This search seeks the biaxial strain in the (110) plane at which the minimum direct gap of ZrHf3O8 (P-4m2) equals 6.160 eV within 0.010 eV, computed with HSE06@PBE in GPAW 26.7.0. The calculations use structures previously relaxed with PBEsol. Calculations are available only at -3, -2, -1 and 0 %.

Starting at 0 % gives 6.418 eV.

An end setting was tried first, and its result exceeded the target. Settings on one side are left, so −2 % is run next, yielding 6.302 eV.

Continuing beyond the last setting to −3 % gives 6.161 eV.

This is within tolerance, and the search ends.